Which of the films that contain aluminium has the wanted work function: work so far

This search covers 9 films that contain aluminium. The aim is a work function of 4.482 eV, with a tolerance of 0.030 eV, and the work function is computed with LDA in the unnamed plane-wave code for one candidate at a time. The table below lists the mean nearest-neighbour distance of each candidate, taken from earlier calculations.

| candidate | crystal structure | film | mean nearest-neighbour distance (Å) |
|---|---|---|---|
| Al7Ga(11-20) | R-3m | 4.1 Å | 2.81 |
| Ti2Al3(111) | – | 12 Å, Ti at the surface | 2.75 |
| AlGaBiAs(11-20) | R3m | 6.3 Å | 2.51 |
| Al5Ag(001) | P2/m | 13.9 Å | 2.78 |
| Mg2Al3Pb(11-20) | – | 9 Å, Pb at the surface | 2.81 |
| Mg2ZnAl3(11-20) | – | 9 Å, Zn at the surface | 2.71 |
| Al2CoCu(010) | Cmmm | 14.0 Å | 2.38 |
| Al2CoNi(110) | P4/mmm | 5.9 Å | 2.39 |
| Mn3Al3Ir2(0001) | – | 8 Å, Al at the surface | 2.44 |

We let earlier results guide the search. For films that contain aluminium, those with a larger mean nearest-neighbour distance have mostly shown a smaller work function.

A first run for Al2CoCu(010) yields 4.749 eV. The result is above the target, which points to a crystal with a larger mean nearest-neighbour distance. Next is Mn3Al3Ir2(0001) (2.44 Å), giving 4.816 eV. Here the rule of thumb fails. Mn3Al3Ir2(0001) moves away from the target, so more than the mean nearest-neighbour distance matters. Since the value is too high, we picked Mg2ZnAl3(11-20), which has a larger mean nearest-neighbour distance of 2.71 Å. The result is 4.480 eV. That matches the target of 4.482 eV within the tolerance, and the search ends after three runs.